Search over 13 crystals that contain tin for a minimum direct gap of 0.69 eV, within 0.10 eV. One SCAN calculation per candidate, run in VASP 6.6.1. The table lists the mean nearest-neighbour distance of each candidate, taken from earlier calculations.

\begin{tabular}{lrr}
\hline
candidate & structure & mean nearest-neighbour distance (Å) \\
\hline
Sn3N4 & P6\_3/m & 2.03 \\
Si9Sn & Cm & 2.37 \\
HfGe2SnO8 & Cmmm & 1.93 \\
HfSi2SnO8 & Cmmm & 1.83 \\
Si5Sn2Pb & P-42m & 2.48 \\
Ba2ZrSnO6 & P4/mmm & 2.24 \\
ThNiSn & half-Heusler & 2.83 \\
Si4Ge5Sn & I-4m2 & 2.43 \\
CsSnBrCl2 & P4/mmm & 3.04 \\
Si2Sn & I4\_1/amd & 2.46 \\
LaTiAlSnO6 & F-43m & 2.06 \\
SnSiO4 & F-43m & 1.66 \\
CsSnI2Br & P4/mmm & 3.26 \\
\hline
\end{tabular}

The choice of candidates follows a trend seen earlier for crystals that contain tin. Those with a larger mean nearest-neighbour distance mostly have a smaller minimum direct gap. Starting with Si5Sn2Pb: 0.24 eV. The result is too low. Moving to a smaller mean nearest-neighbour distance, Si9Sn at 2.37 Å gives 0.73 eV. This crystal matches the target within the tolerance, which ends the search after two runs.